This section searches 15 crystals of three elements for a volume per atom of 12.124 Å³, with a tolerance of 0.700 Å³. The volume per atom of each candidate is computed in turn with GPAW 26.7.0 at the PBEsol level.

The following table gives the known mean atomic mass of every candidate.

```
candidate,mean atomic mass (u)
KCuTe (P4/nmm),77
MnCdS2 (P3m1),58
ZrSiGe2 (Pmm2),66
Al2NiB6 (C2/m),20
TaInC2 (P6_3mc),80
In4As3P (P-4m2),89
FeCoB2 (Amm2),34
ZrNiSi2 (Pmn2_1),52
TaVO4 (I-4m2),49
Y2Hf2O7 (C2/m),59
Au6GeSn (Pmm2),172
TiSi2N4 (R3m),23
TaMoN2 (P3m1),76
SiGe2Sn (P31m),73
Ti2NiMo3 (P3m1),74
```

For crystals of three elements, earlier results indicate that the volume per atom is mostly larger when the mean atomic mass is higher. This rule guided the next choice.

The search begins with Ti2NiMo3, which gives 14.910 Å³. The result is too high, so a crystal with a lower mean atomic mass is chosen next: Y2Hf2O7, with 59 u. It gives 15.974 Å³. Contrary to the rule of thumb, Y2Hf2O7 gives a value further from the target, so mean atomic mass is not the only factor. Because the result is too high, FeCoB2 is calculated next, as its mean atomic mass of 34 u is lower. It gives 7.703 Å³. A straight line through the last two results puts the target at a mean atomic mass of about 47 u. Of the candidates left, TaVO4 comes nearest, with 49 u, and it gives 12.132 Å³. The result matches the target of 12.124 Å³, so this is the crystal sought. The search took four runs.